The hunt for a set maximum gap near the Fermi level among point defects in crystals that contain tin

There are 10 point defects in crystals that contain tin to choose from, and the target is a maximum gap near the Fermi level of 1.724 eV, within 0.070 eV. Each candidate gets its own GFN1-xTB calculation in tblite 0.8.0. Earlier calculations already give the distance to the site's neighbours of each candidate, as the table shows.

```json
[
  {"candidate": "Si3Ge6Sn", "crystal structure": "Cm", "defect": "P-doped, cell of 30 atoms", "mean distance to neighbours (Å)": 2.4299},
  {"candidate": "Si7Ge8Sn", "crystal structure": "Cm", "defect": "Al-doped, cell of 32 atoms", "mean distance to neighbours (Å)": 2.4901},
  {"candidate": "Si5Ge6Sn", "crystal structure": "C2", "defect": "Ga-doped, cell of 48 atoms", "mean distance to neighbours (Å)": 2.5451},
  {"candidate": "Si7SnC8", "crystal structure": "Pm", "defect": "6.25% N", "mean distance to neighbours (Å)": 1.9496},
  {"candidate": "Si5SnN8", "crystal structure": "Pm", "defect": "12.5% O", "mean distance to neighbours (Å)": 1.6829},
  {"candidate": "Si3SnC4", "crystal structure": "P-43m", "defect": "Bi-doped, cell of 64 atoms", "mean distance to neighbours (Å)": 2.1637},
  {"candidate": "Si5SnC6", "crystal structure": "P3m1", "defect": "Al-doped, cell of 36 atoms", "mean distance to neighbours (Å)": 2.0597},
  {"candidate": "Si4SnC5", "crystal structure": "P3m1", "defect": "In-doped, cell of 40 atoms", "mean distance to neighbours (Å)": 2.1667},
  {"candidate": "Si4Ge5Sn", "crystal structure": "Cm", "defect": "As-doped, cell of 30 atoms", "mean distance to neighbours (Å)": 2.5186},
  {"candidate": "Si6SnC7", "crystal structure": "R3m", "defect": "4.76% N", "mean distance to neighbours (Å)": 1.9516}
]
```

Among point defects in crystals that contain tin, a larger distance to the site's neighbours has mostly gone together with a smaller maximum gap near the Fermi level in earlier results, and that pattern guides the search. The search starts with Bi-doped Si3SnC4, which gives 2.162 eV. Above the target, then. Next in line is P-doped Si3Ge6Sn, chosen for its larger distance to the site's neighbours of 2.4299 Å, and it gives 0.204 eV. Going by a straight line through the last two results, the target should sit at a distance to the site's neighbours of about 2.2232 Å. Next comes In-doped Si4SnC5 (2.1667 Å), giving 1.693 eV. This crystal fits, and the search ends here.